This protocol describes a search for the pressure at which the volume per atom of BAsO4 (I-4) equals 10.6 Å³ within 0.1 Å³. All runs use r2SCAN in GPAW 26.7.0. Keep in mind that calculations are possible at 0, 3, 6 and 9 GPa and at no other settings.

At 9 GPa, the first calculation gives 10.0 Å³. Known from physics: pressure lowers the volume per atom. With the current value too low, the search moves to 3 GPa and obtains 10.9 Å³. A straight line through the last two runs reaches the target at about 5.0 GPa. The nearest available setting is 6 GPa, which gives 10.4 Å³. The search ends without a match. The settings 3 GPa and 6 GPa are neighbours, and the target of 10.6 Å³ lies between their results, but neither result is within the tolerance. The closer of the two is 6 GPa, with 10.4 Å³. A straight line between the two results reaches the target at about 4.8 GPa.